I ask at which pressure the density of states near the Fermi level of Co2Ni2Pd (R-3m) reaches 1.16 states/eV per atom, within 0.01 states/eV per atom, and answer it with PBEsol calculations in Quantum ESPRESSO 7.5. Only the settings 0, 5, 10 and 20 GPa are open to calculation.

The run at 0 GPa comes first and gives 1.22 states/eV per atom. I began at an extreme setting, and the value came out too high. That leaves the settings on a single side, and of these I take 5 GPa next. The result is 1.19 states/eV per atom. A linear estimate from the last two runs puts the target near 10.0 GPa. I run at 10 GPa, the closest available setting, and get 1.16 states/eV per atom. This result lies close enough to 1.16 states/eV per atom, and the search ends after three runs.

For reference, here are all the runs described so far, in the order they were made.

| pressure (GPa) | DOS within 0.2 eV of the Fermi level (states/eV per atom) |
|---|---|
| 0 | 1.22 |
| 5 | 1.19 |
| 10 | 1.16 |